## Tuning the change in volume per atom of Ti2GeC (P6_3/mmc) by pressure

The aim was to find the pressure at which the change in volume per atom of Ti2GeC (P6_3/mmc) came to -4.7 %, within 0.2 %. The runs used PBEsol in Quantum ESPRESSO. Only a fixed set of settings was available for the simulations: 3, 6, 9 and 12 GPa.

The search began at 12 GPa, which gave -6.0 %. Since the first run, at one end of the settings, had landed too low, the remaining candidates all lay on one side of it. The calculation at 6 GPa followed and returned -3.3 %. According to a linear estimate from the last two points, the target lay at about 9.1 GPa. The run at 9 GPa, the nearest setting, gave -4.7 %. That settled it. The result lay within the tolerance, and three runs had been enough.

For reference, the runs appear below in the sequence in which they were performed.

| pressure (GPa) | change in volume (%) |
|---|---|
| 12 | -6.0 |
| 6 | -3.3 |
| 9 | -4.7 |